The target was a Fermi velocity of 6.82 ×10⁵ m/s, within 0.02 ×10⁵ m/s, for PdTe2 (CdI2 type), to be reached by choosing the pressure. The calculations were done with PBEsol in Quantum ESPRESSO. No runs were possible at settings other than 0, 0.5, 1 and 2 GPa.

The search began at 0 GPa, which gave 6.75 ×10⁵ m/s.

Because the first run had already used an extreme setting and its value was too low, the search could only move in one direction. The next run used 1 GPa, which gave 6.91 ×10⁵ m/s.

The straight line through the two latest points met the target at about 0.44 GPa. At 0.5 GPa, the nearest available setting, the result was 6.83 ×10⁵ m/s.

This met the target within the tolerance. In all, three runs were made.

The table below lists all runs described above, in the order in which they were made.

```
pressure (GPa)  mean Fermi velocity (×10⁵ m/s)
0                                         6.75
1                                         6.91
0.5                                       6.83
```